Question: which of 14 crystals of space group Pm has a density of 4.7 g/cm³, within 0.2 g/cm³? We calculate the density one candidate at a time, using PBEsol in GPAW. Each candidate comes with a known mean atomic mass, shown here.

```
candidate   mean atomic mass (u)
Ni2PdRuSi4                    55
Ba4Cl5F3                      65
Ag5Au3                       141
HfNiSiGe                      84
HfTi2VSi8                     46
Ag2H2SO                       44
ZrNiSiGe                      63
Si4Ge3C                       43
ZrCu2PbTe4                   117
SiGeSn3                       91
Zr2TiNbSi4                    54
Ti3MoSi3Ge                    50
Al5SbAsP3                     42
HfTi2MoSi8                    50
```

We pick candidates using earlier results for crystals of space group Pm. In that group, mean atomic masses and densities mostly rise together. First up is HfTi2VSi8, with a density of 5.4 g/cm³. The result is above the target. The next candidate should have a lower mean atomic mass. We take Al5SbAsP3, whose mean atomic mass is 42 u, and get 3.1 g/cm³. Since the value is too low, we look for a higher mean atomic mass. Ag2H2SO has 44 u. It gives 5.3 g/cm³. This is too high. So we pick a crystal with a lower mean atomic mass: Si4Ge3C, at 43 u. It gives 3.9 g/cm³. The mean atomic mass range left open by the search is 43 u to 44 u. This range follows from the results so far and the rule used to pick candidates. There are no untried candidates inside it. The search therefore ends here, after four runs. Of the crystals tried, Ag2H2SO came closest with 5.3 g/cm³.